This entry searches 17 crystals that contain beryllium for a maximum zone-centre phonon frequency without LO shift of 470 cm⁻¹ within 20 cm⁻¹, calculating one candidate at a time by PET-MAD-S 1.6 in UPET.

Earlier calculations give the following values of volume per atom for the candidates.

```
candidate     structure  volume per atom (Å³)
BeCd3SeS3          P3m1                  23.3
BeAg2SnSe4        I-42m                  24.5
Be3TlBi2P         P-6m2                  22.0
TaBe2       cubic Laves                  11.4
Zn2BeSeS2          Imm2                  18.7
BeCd2              Amm2                  19.0
BeHgSn2As4          I-4                  25.2
Be4HgSe4S          Imm2                  18.7
LiBeAs         P6_3/mmc                  15.8
BeTe        zinc blende                  22.7
BeO            P4_2/mnm                   7.1
MgBeC4             Cmmm                  11.5
BeInN            P2_1/c                  13.7
Be2CdN2           P-3m1                   8.9
Zn6BeHgS8          P3m1                  19.7
BeCuN            P2_1/c                   9.9
Be4PbSe4S          Imm2                  19.9
```

The choice is guided by a trend seen earlier for crystals that contain beryllium. Where the volume per atom is larger, the maximum zone-centre phonon frequency without LO shift is mostly lower.

1. A first calculation, for Be4HgSe4S, gives a maximum zone-centre phonon frequency without LO shift of 588 cm⁻¹.
2. To bring the value down I take Be4PbSe4S, whose volume per atom of 19.9 Å³ is larger. It yields 589 cm⁻¹.
3. The result for Be4PbSe4S moved away from the target, against the rule of thumb, so volume per atom is not all that counts. I continue the search. Since the result lies above the target, I choose a candidate with a larger volume per atom. It is Be3TlBi2P (22.0 Å³), and the result is 613 cm⁻¹.
4. This goes against the rule: Be3TlBi2P lies further from the target than before. So volume per atom alone does not settle the matter, and I continue. To bring the value down I take BeCd3SeS3, whose volume per atom of 23.3 Å³ is larger. It yields 546 cm⁻¹.
5. A straight line through the last two results puts the target at a volume per atom of about 24.8 Å³. Of the candidates left, BeAg2SnSe4 comes nearest with 24.5 Å³, and it gives 502 cm⁻¹.
6. Since the result lies above the target, I choose a candidate with a larger volume per atom. It is BeHgSn2As4 (25.2 Å³), and the result is 483 cm⁻¹.

This crystal fits 470 cm⁻¹, and it ends the search after six runs.